We want the biaxial strain in the (001) plane at which VAg3O4 (C2/c) has a volume per atom of 13.69 Å³, within 0.01 Å³. To find it, runs are made with PBEsol in VASP. The choice of settings is limited to -2.25, -1.5, -0.75 and 0 %, and no further values can be calculated.

Starting at 0 %, we obtain 13.98 Å³.

So far the result is too high. Given that stretching a crystal usually gives it more volume, the setting on the side indicated is -1.5 %, and it yields 13.78 Å³.

From the last two runs, a linear estimate places the target near -2.17 %. The run at -2.25 %, the nearest available, yields 13.69 Å³.

This meets the target. The setting sought is -2.25 %, where the value is 13.69 Å³, and three runs were needed to find it.